The aim here is to find the biaxial strain in the (010) plane at which the mean nearest-neighbour distance of ZrTiSi4 (C2/m) reaches 2.5179 Å, within 0.0007 Å. The calculations use PBEsol in Quantum ESPRESSO. Only the settings -1, -0.5, 0, +0.5 and +1 % were available for the calculations.

At 0 %, the first calculation gives 2.5107 Å. The value so far is too low. Since stretching a crystal usually moves its atoms apart, the next setting should lie on the side that corrects this, so we try +1 %, which gives 2.5182 Å. Since the result now agrees with the target within the tolerance, no further runs are needed.